The question is at which biaxial strain in the (0001) plane the volume per atom of LiFe6Ge4 (R-3m) comes to 12.702 Å³, within 0.030 Å³. It was answered by calculations with PET-OMat-S using UPET. Runs are restricted to the settings -1.5, -0.75, 0, +0.75 and +1.5 %.

The first run, at -0.75 %, gave 12.787 Å³. Because stretching a crystal usually gives it more volume, a value that is too high indicates on which side the next setting should lie. Accordingly, -1.5 % was tried, with a result of 12.641 Å³. The search ended without a suitable setting. The target of 12.702 Å³ lies between the results for the neighbouring settings -1.5 % and -0.75 %, but neither is within the tolerance. The closer of the two is -1.5 %, with 12.641 Å³, and a straight line between the two results reaches the target at about -1.19 %.